Tuning BP (wurtzite) to a target ionisation energy by way of the thickness of a film with (10-10) faces

Goal: find the thickness of a film with (10-10) faces at which the ionisation energy of BP (wurtzite) reaches 5.306 eV, within 0.010 eV. Calculations with r2SCAN+D4 in VASP answer this. Before these runs, all structures were relaxed using r2SCAN. Possible settings: 8.3, 11, 13.8 and 16.5 Å only.

The first run, at 11 Å, gives 5.168 eV. The value is below the target. A single run says nothing about direction, so 8.3 Å is tried as well and gives 5.301 eV. The search ends with this run, as the result lies within the tolerance.